Here is the search for a change in volume per atom of 1.35 %, within 0.04 %, among 9 antimony-doped crystals that contain arsenic. Each candidate was calculated in turn with PBEsol in GPAW. The table below collects the distance to the site's neighbours of the candidates from earlier calculations.

```
candidate  crystal structure                      defect  mean distance to neighbours (Å)
Ga5BAs6                 Pmm2  Sb-doped, cell of 24 atoms                             2.58
Al5AsP4                I-4m2  Sb-doped, cell of 30 atoms                             2.59
BAs              zinc blende  Sb-doped, cell of 32 atoms                             2.20
GaAs             zinc blende  Sb-doped, cell of 32 atoms                             2.60
RbZn4As3              P4/mmm  Sb-doped, cell of 32 atoms                             2.73
Ga3InAs4                P3m1  Sb-doped, cell of 48 atoms                             2.62
Al5GaAs6                Pmm2  Sb-doped, cell of 24 atoms                             2.60
YAs                rock salt  Sb-doped, cell of 32 atoms                             2.96
Al4As2PN                  Cm  Sb-doped, cell of 32 atoms                             2.58
```

To choose, I relied on what earlier results show for antimony-doped crystals that contain arsenic: where the distance to the site's neighbours is larger, the change in volume per atom is mostly smaller.

Sb-doped Al5GaAs6 came first and gave 1.95 %. With the result too high, Sb-doped YAs came next because of its larger distance to the site's neighbours (2.96 Å). It gave 1.26 %. To bring the value up, I chose Sb-doped RbZn4As3, with a smaller distance to the site's neighbours of 2.73 Å, and it gave 1.48 %. The search has come to an end without a match. Going by the results so far and the rule that guided the search, the crystal we want should have a distance to the site's neighbours between 2.73 Å and 2.96 Å, but none of the untried candidates falls in that range. The closest I got was Sb-doped YAs, at 1.26 %.